The biaxial strain in the (100) plane at which the strain normal to the plane of NaLiMg2F6 (Amm2) equals −0.3 % within 0.1 % is sought. Calculations are carried out with r2SCAN in VASP. No setting other than -2, -1, +1 and +2 % can be used in a run.

At −2 %, a value of 0.9 % is obtained in the first run. The next setting is +1 %, since the value so far is too high and a crystal that is stretched in a plane usually gets thinner across it. The run with +1 % returns −0.4 %. The search therefore ends, the target of −0.3 % having been reached within the tolerance after two runs. An exact value of −0.3 % is expected at roughly +0.77 %, as estimated by interpolation between runs.